## Search over share of I replaced by Br for a chosen longitudinal speed of sound of CsI (rock salt)

I looked for the share of I replaced by Br that gives CsI (rock salt) a longitudinal speed of sound of 2.203 km/s, allowing 0.010 km/s either way. The calculations use PBEsol in Quantum ESPRESSO. The available runs cover 0, 25, 50, 75 and 100 % and nothing in between.

The run at 50 % comes out at 2.129 km/s. That is too low, and one run does not tell me which way to go, so I try 75 % next. It gives 2.201 km/s. This result meets the target within the tolerance, and two runs were enough.